We searched 10 crystals of space group Imm2 for an effective electron mass of 1.0 mₑ within 0.1 mₑ, running LDA in SIESTA on one candidate at a time. The geometries used here came from an earlier relaxation with PBEsol.

From earlier calculations, the candidates had the following values of band gap:

| candidate | band gap (eV) |
|---|---|
| Mg6Zn2Te7Se | 0.42 |
| YScGaN3 | 0.81 |
| YScInN3 | 1.06 |
| AlGaInAs3 | 0.45 |
| Al2GaIn2N5 | 1.19 |
| Si3Ge3N8 | 1.97 |
| Hf3Si3N8 | 1.41 |
| Sc2Al2GaN5 | 2.48 |
| Ga2In3AsP4 | 0.54 |
| MgZn2Cd2Te5 | 1.06 |

For crystals of space group Imm2, a larger band gap had mostly come with a larger effective electron mass in earlier results, so the search followed that trend. The effective electron mass of YScInN3, the first candidate, was 0.4 mₑ. This was too low, so the next candidate had a larger band gap: Sc2Al2GaN5, at 2.48 eV. It gave 1.0 mₑ. This was the crystal being looked for, and the search ended there.